Searching crystals of three elements for a chosen band gap

Which of 8 crystals of three elements has a band gap of 0.279 eV, within 0.020 eV? We calculate the band gap with rev-vdW-DF2 in Quantum ESPRESSO, one candidate at a time. The table below collects the formation energy of the candidates, taken from earlier calculations.

```
candidate  structure  formation energy (eV/atom)
P2Te2Se         R-3m                      0.0927
PdBrCl          P2/c                     -0.5297
Sb4BrN          P3m1                      0.1905
SnPSe3          C2/m                     -0.2091
GeSb2Te4       I-4m2                      0.0026
GaBN2           Pmma                     -0.5021
Ge3SnSe4      P2_1/m                     -0.2953
ReTeS          P-6m2                     -0.0269
```

In earlier results for crystals of three elements, the formation energy and the band gap mostly move in opposite directions, so a higher formation energy points to a smaller band gap. This guides the choice. The first candidate is Ge3SnSe4, with a band gap of 0.510 eV. The value lies above the target. We therefore choose a crystal with a higher formation energy, namely ReTeS (-0.0269 eV/atom), which gives 0.000 eV. Drawing a straight line through the previous two points, the target should be near a formation energy of -0.1737 eV/atom. The nearest remaining candidate is SnPSe3, at -0.2091 eV/atom, which gives 0.267 eV. Since this is close enough to 0.279 eV, we have found the crystal and stop here after three runs.